At which biaxial strain in the (110) plane does the mean nearest-neighbour distance of TaW3 (Pm-3n) come to 2.606 Å, within 0.001 Å? This is found out here by a series of calculations with PBEsol, carried out in GPAW 26.7.0. Calculations can be run only at the following settings: -2, -1, 0, +1 and +2 %.

First, the calculation is run at 0 %, giving 2.618 Å.

The result obtained so far is too high. This can be corrected by using the fact that stretching a crystal usually moves its atoms apart. On that basis -1 % is chosen, giving 2.606 Å.

This is within the tolerance, so the search is complete.